# Finding a crystal with the wanted change in volume per atom among point defects in crystals that contain molybdenum

The question was which of 14 point defects in crystals that contain molybdenum had a change in volume per atom of 4.135 %, within 0.200 %. I calculated the change in volume per atom for one candidate at a time with PBE+D3(BJ) in GPAW. Earlier calculations had given the distance to the site's neighbours for every candidate, listed below.

\begin{tabular}{lrrr}
\hline
candidate & crystal structure & defect & mean distance to neighbours (Å) \\
\hline
WMoS4 & R3m & P-doped, +1\% biaxial strain in the (0001) plane, cell of 24 atoms & 2.4249 \\
NbMo3Se8 & Imm2 & W-doped, cell of 24 atoms & 2.5359 \\
TaMoS4 & P-6m2 & Bi-doped, cell of 24 atoms & 2.6452 \\
TaMoTeSe3 & P3m1 & I-doped, cell of 24 atoms & 2.8146 \\
W2Mo2Te3Se5 & P3m1 & Nb-doped, cell of 36 atoms & 2.6523 \\
WMoSeS3 & P3m1 & As-doped, cell of 36 atoms & 2.5429 \\
WMoSe2S2 & P-6m2 & 12.5\% As, +1.5\% biaxial strain in the (0001) plane & 2.5416 \\
Mo3SeS5 & Cm & 10\% Cl & 2.5044 \\
MoTe2 & P2\_1/m & 25\% In & 3.0083 \\
WMoTe2S2 & P3m1 & Bi-doped, cell of 24 atoms & 2.8608 \\
W2Mo2SeS7 & P3m1 & 25\% V & 2.3992 \\
VMoSe2S2 & P-6m2 & I-doped, cell of 24 atoms & 2.7098 \\
WMoTe4 & Pm & Sb-doped, cell of 24 atoms & 2.7510 \\
NbMoS4 & P-6m2 & 6.25\% Bi & 2.9367 \\
\hline
\end{tabular}

Earlier results for point defects in crystals that contain molybdenum showed that those with a larger distance to the site's neighbours mostly had a larger change in volume per atom, so I used that to guide the choice.

I started with NbMoS4 with 6.25% Bi, which gave 2.010 %. The result fell short, so the next pick was MoTe2 with 25% In, which has a larger distance to the site's neighbours (3.0083 Å). That gave 3.994 %. That matched the target of 4.135 % within the tolerance, which made this crystal the answer.